This part of the work searches over share of Se replaced by S for InSbSe (Pm) until its mean nearest-neighbour distance matches 2.6634 Å to within 0.0040 Å, using rev-vdW-DF2 calculations in VASP. Only 0, 25, 50, 75 and 100 % are open to us as settings for the runs.

First up is the run at 0 %, which gives 2.7334 Å. A value that is too high from the very end of the range narrows things down to one side. Our next run therefore used 25 %, and it returned 2.6941 Å. Drawing a straight line through the last two results puts the target near 45 %. We ran the closest available setting, 50 %, and got 2.6737 Å. That step went the right way but not far enough, so we moved on to 100 %. It gives 2.6472 Å. Following a straight line through the last two runs, the target should be near 69 %. At 75 %, the nearest setting available, we get 2.6609 Å. This is close enough to the target of 2.6634 Å, and we stop after five runs.

For reference, the full set of runs follows in the order they were carried out.

```
share replaced (%)  mean nearest-neighbour distance (Å)
0                                                2.7334
25                                               2.6941
50                                               2.6737
100                                              2.6472
75                                               2.6609
```